Among 13 crystals of three elements, a crystal with an effective electron mass of 0.11 mₑ within 0.02 mₑ is sought. The effective electron mass is calculated for one candidate at a time, with r2SCAN in the unnamed code.

The table below lists the band gap of each candidate, taken from earlier calculations.

| candidate | structure | band gap (eV) |
|---|---|---|
| ZnSiSb2 | I-42d | 0.829 |
| KTaO3 | cubic perovskite | 2.626 |
| InPO4 | I4_1/amd | 3.973 |
| ScIn3C3 | P6_3/mmc | 0.616 |
| CeSnO4 | P4/mmm | 1.173 |
| KLuTe2 | R-3m | 1.708 |
| Si3Sn3N8 | Cc | 1.890 |
| In4AsP3 | R3m | 0.676 |
| Pb2SO5 | C2/m | 3.609 |
| ZnCd2O3 | Cmc2_1 | 0.349 |
| Sc2AlN3 | I4/mmm | 0.666 |
| BaSiO3 | cubic perovskite | 2.256 |
| Al4AsP3 | R3m | 1.682 |

The choice is guided by earlier results for crystals of three elements, in which a larger band gap mostly came with a larger effective electron mass. A value of 0.59 mₑ is calculated for the first candidate, Pb2SO5. As the last value lies above the target, ScIn3C3, with a smaller band gap of 0.616 eV, follows. It yields 0.11 mₑ. The crystal sought is thereby found, and no further candidates are examined.